Which of these 12 films that contain phosphorus comes to an ionisation energy of 4.98 eV within 0.06 eV? Candidates are taken one at a time, with PBE calculations in SIESTA.

From earlier work, the band gap of each candidate is as follows.

```
candidate        crystal structure                    film  band gap (eV)
AlP(10-10)                wurtzite                  13.5 Å            1.7
Al2In3P5(11-20)                R3m                   4.1 Å            2.1
Al6As5P(10-10)                P31m                  12.1 Å            1.7
Ga3AsP2(010)                  Imm2                  11.8 Å            1.0
Al2SbP(110)                      –  8 Å, Sb at the surface            0.2
Al4GaP5(100)                 I-4m2                   7.8 Å            1.4
AlPO4(001)                    P2_1                   4.5 Å            5.6
AlInAsP(11-20)                 R3m                   6.2 Å            0.5
ZnSiP2(11-20)                  R3m                   7.6 Å            0.6
Al5As2P3(11-20)                R3m                   7.9 Å            1.3
Li3LaSbP(11-20)               P3m1                   8.9 Å            0.8
Al2AsP(11-20)                  R3m                   9.9 Å            0.9
```

Earlier results for films that contain phosphorus show that those with a larger band gap mostly have a higher ionisation energy, which guides the choice here.

A first run on Al6As5P(10-10) returns an ionisation energy of 5.35 eV. As the result is above the target, the next candidate should have a smaller band gap. Al4GaP5(100), at 1.4 eV, comes out at 5.50 eV. Al4GaP5(100) does not follow the rule of thumb: its result is further from the target. Band gap alone is not enough to guide the choice, and we go on. Since that is too high, Li3LaSbP(11-20) is run next for its smaller band gap (0.8 eV). It gives 3.57 eV. The last two results, joined by a straight line, point to a band gap of about 1.2 eV. Running Al5As2P3(11-20) (1.3 eV), the nearest remaining, gives 5.41 eV. A straight line through the last two results puts the target at a band gap of about 1.2 eV. Of those left, Ga3AsP2(010) (1.0 eV) is nearest, and it gives 4.97 eV. This is the crystal we were looking for, so the search stops here.